Formation energy across crystals that contain hafnium

Which of 15 crystals that contain hafnium has a formation energy of -0.930 eV/atom, within 0.100 eV/atom? Candidates are calculated one at a time with PBEsol in VASP. The table below collects the mean nearest-neighbour distance of each candidate, known from previous calculations.

```
candidate           mean nearest-neighbour distance (Å)
BaCaZrHfO6 (Pmmm)                                  2.23
HfTi3Se8 (P-43m)                                   2.61
ZrHf2TiS8 (I-4)                                    2.41
NaLaHf2O6 (I-42m)                                  2.15
Hf2Ti3N5 (R-3m)                                    2.16
SrHf7 (Pmm2)                                       3.07
HfMoN (I-4m2)                                      2.14
ZrHfTa2Si2 (Fmm2)                                  2.65
HfNbW2O8 (P2/m)                                    1.99
HfTi2TaSi8 (Pm)                                    2.51
Hf2VO6 (P-3m1)                                     2.09
ZrHf2Nb2N5 (Immm)                                  2.21
CaHfFe2O6 (R32)                                    1.96
NaLaHf2O6 (Imm2)                                   2.12
Hf2NiPtGe2 (P-4m2)                                 2.55
```

Previous data on crystals that contain hafnium link a larger mean nearest-neighbour distance to a higher formation energy in most cases, and that steers which candidate comes next.

First candidate: ZrHfTa2Si2, with a formation energy of -0.713 eV/atom. Above target, so the next pick is HfTi3Se8, whose mean nearest-neighbour distance, 2.61 Å, is smaller. Result: -0.827 eV/atom. Too high. Next is Hf2NiPtGe2, which has a smaller mean nearest-neighbour distance (2.55 Å), giving -0.883 eV/atom. The search ends with Hf2NiPtGe2, which gives -0.883 eV/atom, close enough to -0.930 eV/atom.